At which strain along [100] under uniaxial stress does V2MoO8 (Cmm2) reach a uniaxial stress of 4.04 GPa, within 0.40 GPa? This is determined by calculations with PBEsol+U in SIESTA. Runs exist for -1.5, -0.75, +0.75 and +1.5 % only. Other settings are not covered.

The search starts at −0.75 %, which gives −1.79 GPa.

+1.5 % is chosen next. The value so far is too low, and more stretching needs more tensile stress. The run with +1.5 % gives 3.96 GPa.

The result matches 4.04 GPa within the tolerance. The search ends after two runs.